The volume per atom of In4Se3S (Pm-3m) should come to 25.5 Å³, within 0.3 Å³. I search over the share of In replaced by Zn, with PET-OMat-S in UPET. The available settings are 0, 25, 50, 75 and 100 %, and nothing in between.

I start at 50 %. It gives 21.9 Å³. Too low, direction unknown. I try 0 % and get 25.3 Å³. That meets the target of 25.5 Å³, and I end the search.